**Finding the pressure at which LaAuGe (P6_3mc) reaches a wanted change in volume per atom**

Using the unnamed code with PBEsol, we search for the pressure at which the change in volume per atom of LaAuGe (P6_3mc) equals -1.745 %, allowing 0.080 %. Runs can be performed at 0.5, 1, 1.5 and 2 GPa, but not at any intermediate setting.

Our first run is at 0.5 GPa and gives -0.585 %.

A value that is too high at an end setting leaves only one direction open. Moving that way, we try 1 GPa next and find -1.160 %.

By a linear estimate the target lies near 1.51 GPa. The nearest setting we can use is 1.5 GPa, which gives -1.716 %.

This lies within the tolerance, which completes the search.